## Adjusting the strain along [001] under uniaxial stress to set the volume per atom of SnSb2Te4 (I-4m2)

The aim was to find the strain along [001] under uniaxial stress that brings the volume per atom of SnSb2Te4 (I-4m2) to 31.66 Å³, within a tolerance of 0.04 Å³, on the basis of PET-OMAD-S calculations carried out in UPET 0.3.1. Runs can be carried out only at -3, -2, -1 and 0 %, with no intermediate settings.

A first calculation at 0 % gives a value of 32.24 Å³. So far the value is too high. It is known that stretching a crystal usually gives it more volume, and the search therefore continues with −2 %, for which we obtain 31.66 Å³. The target is met at −2 %, where we obtain 31.66 Å³, after a total of two runs.